**Search for the pressure that gives MgZn4O5 (R3m) a target volume per atom**

At which pressure does MgZn4O5 (R3m) have a volume per atom of 11.68 Å³? A deviation of up to 0.07 Å³ is accepted. The search uses MACE-MPA-0+D3(BJ) calculations run in MACE. Runs are possible only at the following settings: 0, 5, 10 and 20 GPa.

The search starts at 20 GPa. The result is 10.78 Å³.

Status: the value is too low. Known relation: pressure lowers the volume per atom. Next setting: 10 GPa. Result: 11.35 Å³.

Drawing a straight line through the last two runs puts the target at about 4.2 GPa. The run is made at 5 GPa, as close as possible. It gives 11.70 Å³.

This value is within the tolerance around the target of 11.68 Å³. The search is complete after three runs.